## Matching a target mean nearest-neighbour distance within crystals that contain oxygen

Which of 9 crystals that contain oxygen has a mean nearest-neighbour distance of 1.828 Å, within 0.020 Å? Mean nearest-neighbour distance is calculated one candidate at a time with MACE-MPA-0 in MACE 0.3.16.

Known mean atomic mass of the candidates:

<table>
<tr><th>candidate</th><th>mean atomic mass (u)</th></tr>
<tr><td>MgGeO3 (Cmcm)</td><td>29</td></tr>
<tr><td>YAsO4 (I4_1/amd)</td><td>38</td></tr>
<tr><td>CdPt3O6 (Cmmm)</td><td>79</td></tr>
<tr><td>Mg2TiSiO6 (Cm)</td><td>22</td></tr>
<tr><td>Ti3WO8 (C222)</td><td>38</td></tr>
<tr><td>MnSbO3 (R3m)</td><td>45</td></tr>
<tr><td>BaCaZrHfO6 (F-43m)</td><td>54</td></tr>
<tr><td>Sn2SeO3 (R-3m)</td><td>61</td></tr>
<tr><td>HfNb2Pb3O9 (Cmmm)</td><td>75</td></tr>
</table>

For crystals that contain oxygen, earlier results link a higher mean atomic mass mostly to a larger mean nearest-neighbour distance, which guides the next choice.

The first candidate, MgGeO3, gives 1.952 Å. The result is too high, so Mg2TiSiO6 follows, its mean atomic mass lower at 22 u. Result 1.847 Å. It is within tolerance, so this is the crystal sought.